Aim: a crystal among 11 crystals that contain phosphorus with an effective hole mass of 1.960 mₑ, within 0.200 mₑ. Method: PBEsol in CP2K, one candidate at a time.

Before starting, I collect the known band gap of each candidate from earlier calculations in a table.

| candidate | structure | band gap (eV) |
|---|---|---|
| B3AsP2 | Cmc2_1 | 1.016 |
| CdP2O6 | P-31m | 3.975 |
| Ca6BiPCl6 | P4/mmm | 1.764 |
| ScGa2BP4 | Pm | 0.534 |
| Al8As5P3 | R3m | 1.219 |
| KPH2SeO3 | Cm | 3.741 |
| LiPF4 | P-43m | 3.276 |
| Al4SbAsP2 | Pmm2 | 0.457 |
| CaLiP | P-62m | 1.250 |
| PtP2 | Pa-3 | 1.225 |
| NbPO5 | P4/nmm | 3.141 |

For crystals that contain phosphorus, earlier results show the band gap and the effective hole mass mostly rising together: a larger band gap, a larger effective hole mass. I choose the candidates with this in mind.

1. The first candidate is B3AsP2, which gives 0.339 mₑ.
2. With the result below the target, I go to a larger band gap and calculate Ca6BiPCl6 (1.764 eV). It gives 0.347 mₑ.
3. Since the result falls short of the target, I choose LiPF4, with a larger band gap of 3.276 eV. It yields 5.441 mₑ.
4. Since the result exceeds the target, I choose NbPO5, with a smaller band gap of 3.141 eV. It yields 1.942 mₑ.

This crystal is the one I was looking for, so the search ends here.